The volume per atom of PtS (P4_2/mmc) should come to 17.663 Å³, within 0.060 Å³. The question is which pressure achieves this, and PBEsol calculations in VASP settle it. The calculations could be run only at 0, 2.5, 5, 7.5 and 10 GPa.

We start at 0 GPa. The result is 18.308 Å³. So far the value is too high. Physics tells us that pressure lowers the volume per atom. That points the search toward 5 GPa. The run there gives 17.700 Å³. It lies within the tolerance of the target. No further run is needed.